## Biaxial strain in the (0001) plane and the mean nearest-neighbour distance of TiCoSi (P-62m)

The aim of this series of runs is to find the biaxial strain in the (0001) plane at which the mean nearest-neighbour distance of TiCoSi (P-62m) reaches 2.4226 Å, within 0.0007 Å. Each run is a SevenNet-0 calculation in SevenNet. The settings available for runs are -0.5, 0, +0.5 and +1 %, and each run uses exactly one of them.

The initial run is made at 0 % and gives 2.4174 Å. The value so far was too low, and since stretching a crystal usually moves its atoms apart, the search moved to +0.5 %, which gave 2.4224 Å. That result lies close enough to the target of 2.4226 Å, and no further runs were needed.